### Finding a crystal with a wanted minimum direct gap among crystals of three elements

Goal of this workflow: among 12 crystals of three elements, find one whose minimum direct gap is within 0.200 eV of 2.655 eV. The candidates are calculated one at a time in VASP 6.6.1 at the SCAN level.

To guide the choice, here is the known mean atomic mass of each candidate.

```
candidate	structure	mean atomic mass (u)
Ga2AsP	Pmn2_1	61.34
GaAlN2	P3m1	31.18
GaBAs2	P-4m2	57.59
GaAlP2	R3m	39.66
HfSnO4	P-4m2	60.20
MgZrN2	R-3m	35.89
Sr3Hf2O7	I4/mmm	60.99
KLiS	P4/nmm	26.03
VAlFe2	Heusler	47.40
NaScF4	R-3m	23.99
K2PdCl4	P4/mmm	46.63
ZnCO3	R-3c	25.08
```

For crystals of three elements, earlier calculations suggest that as mean atomic mass rises, minimum direct gap tends to fall. The choice of the next candidate follows this trend.

We start with KLiS, which gives 3.787 eV. That is too high, so we move to a crystal with a higher mean atomic mass: GaAlN2, at 31.18 u. It gives 3.330 eV. The last two results, joined by a straight line, point to a mean atomic mass near 38.79 u. Running GaAlP2, whose mean atomic mass of 39.66 u is the nearest among those left, gives 2.223 eV. A linear estimate from the last two results points to a mean atomic mass of roughly 36.35 u. We take MgZrN2, at 35.89 u the nearest one left, and obtain 2.470 eV. This crystal meets the target within the tolerance. The search took four runs in total.